### Search among films that contain gallium for a specified ionisation energy

The aim is to identify, among 11 films that contain gallium, one whose ionisation energy equals 6.32 eV within 0.03 eV. Each candidate is calculated separately in GPAW 26.7.0 using PBE0@PBE. All structures used here were previously relaxed with PBE.

For each candidate, the band gap is available from earlier work and appears in the table below.

| candidate | crystal structure | film | band gap (eV) |
|---|---|---|---|
| GaAs(10-10) | wurtzite | 17.5 Å | 1.90 |
| NaGaSe2(101) | I4/mcm | 7.4 Å | 3.53 |
| AlGa2P3(010) | Imm2 | 17.5 Å | 2.52 |
| AlGa5N6(10-10) | P31m | 9.6 Å | 3.87 |
| GaInAsP(11-20) | P3m1 | 8.3 Å | 2.62 |
| GaAlP2(11-20) | P3m1 | 7.8 Å | 3.17 |
| GaInP2(11-20) | R3m | 8.1 Å | 2.72 |
| Ga3AlAs4(11-20) | P3m1 | 4.1 Å | 3.24 |
| GaIn2N3(100) | Cmc2_1 | 15.6 Å | 1.82 |
| Ga3In2P5(100) | Imm2 | 6.0 Å | 1.90 |
| GaAlSb2(11-20) | R3m | 4.4 Å | 2.40 |

Earlier results for films that contain gallium show that those with a larger band gap mostly have a higher ionisation energy. This trend guides the choice of the next candidate.

1. The first candidate is GaAlSb2(11-20), whose ionisation energy comes out as 5.65 eV.
2. Too low. The search turns to NaGaSe2(101), whose band gap of 3.53 eV is larger, and finds 6.44 eV.
3. Linear estimation from the two latest results points to a band gap near 3.36 eV. The remaining candidate closest to this is Ga3AlAs4(11-20) (3.24 eV), for which the result is 6.34 eV.

The result is within the tolerance, and the search ends with this crystal.